### Search over biaxial strain in the (001) plane for a chosen volume per atom of AlCoRuSn (P4mm)

The target is a volume per atom of 14.594 Å³ for AlCoRuSn (P4mm), with a tolerance of 0.020 Å³. The setting varied is the biaxial strain in the (001) plane. Each run uses CHGNet 0.3.0 in the chgnet package. Calculations are available only at -2, -1, 0, +1 and +2 %.

The first run is at 0 %. It gives 14.435 Å³. A result that is too low calls for a change of setting. The change is chosen because stretching a crystal usually gives it more volume. +1 % is taken next. It yields 14.523 Å³. By a straight line through the last two results, the target lies at about +1.8 %. Of the available settings, +2 % is nearest. It yields 14.600 Å³. This is within the tolerance. The search ends here.